This record asks which of 11 crystals that contain gallium has a band gap of 1.02 eV, to within 0.05 eV. The band gap is calculated for one candidate at a time with PBE in VASP. Earlier calculations give the following values of volume per atom for the candidates:

| candidate | structure | volume per atom (Å³) |
|---|---|---|
| Al2GaN3 | P-3m1 | 8.86 |
| ScGaGeSe4 | I-4m2 | 23.22 |
| Sc4GaInN6 | C2/m | 11.51 |
| Al3Ga4As4N3 | R3m | 17.97 |
| Ga2Ge2O7 | Fd-3m | 10.00 |
| Ga3In2Sb2As3 | Cm | 28.54 |
| YSc4Ga2InN8 | C222 | 11.84 |
| Ga7InAs3P5 | Cm | 22.56 |
| Ga5Co2Ru3 | R-3m | 13.21 |
| AlGa3In4AsN7 | Pm | 14.88 |
| AlGaSbP | Pmm2 | 25.19 |

Among crystals that contain gallium, a larger volume per atom has mostly gone with a smaller band gap in earlier results. The search used this as a guide. First candidate: Ga5Co2Ru3, 0.00 eV. With the result too low, the next choice is Al2GaN3, which has a smaller volume per atom (8.86 Å³). The calculation gives 2.09 eV. Taking the last two results as points on a straight line places the target at a volume per atom near 11.09 Å³. With 11.51 Å³, Sc4GaInN6 is the nearest remaining candidate. It gives 0.99 eV. As this is close enough to the target of 1.02 eV, no further crystals were examined.